The aim is the pressure at which Ti2In3Au3 (Amm2) has a lattice parameter a of 4.719 Å (tolerance 0.003 Å). Runs were done with PBEsol in SIESTA 5.4.2. There are no runs outside 0, 1.5, 3, 4.5 and 6 GPa, so intermediate settings cannot be checked.

The initial calculation at 6 GPa gives 4.682 Å. The value so far is too low. Since pressure usually shortens the lattice parameters, the next setting to try is 4.5 GPa, which gives 4.694 Å. The last two runs, joined by a straight line, reach the target at roughly 1.4 GPa. At 1.5 GPa, the nearest possible setting, the result is 4.726 Å. The target is bracketed by 1.5 GPa and 4.5 GPa. At 3 GPa, between the two, the result is 4.709 Å. The target of 4.719 Å falls between the results for 1.5 GPa and 3 GPa, which are adjacent settings, and both miss it by more than the tolerance. Best available: 1.5 GPa, giving 4.726 Å. A straight line between the two reaches the target near 2.1 GPa.